Using LAK in VASP 6.6.1, we calculate the band gap of 8 crystals that contain fluorine one after the other until one of them comes within 0.2 eV of 7.8 eV. Before these calculations, the structures were relaxed with a different method, rev-vdW-DF2. Each candidate's mean atomic mass is already available and is shown in the table.

\begin{tabular}{lrr}
\hline
candidate & structure & mean atomic mass (u) \\
\hline
WSbF & P-6m2 & 108.20 \\
WAsF & P-6m2 & 92.59 \\
BePbF4 & Pnma & 48.70 \\
SrBeF4 & Pmmn & 28.77 \\
WPF & P-6m2 & 77.94 \\
Sn2OF2 & C2/m & 58.28 \\
CuBiNF & R3m & 76.38 \\
BeGeF4 & Pnma & 26.27 \\
\hline
\end{tabular}

In crystals that contain fluorine, as earlier results show, the band gap mostly decreases as the mean atomic mass becomes higher. This served as our guide in the search.

Our first candidate, WSbF, gives a band gap of 0.0 eV. The result is below the target. We therefore pick SrBeF4, whose mean atomic mass is lower at 28.77 u, and obtain 7.8 eV. This crystal is the one the search was after. Finding it took two runs in total.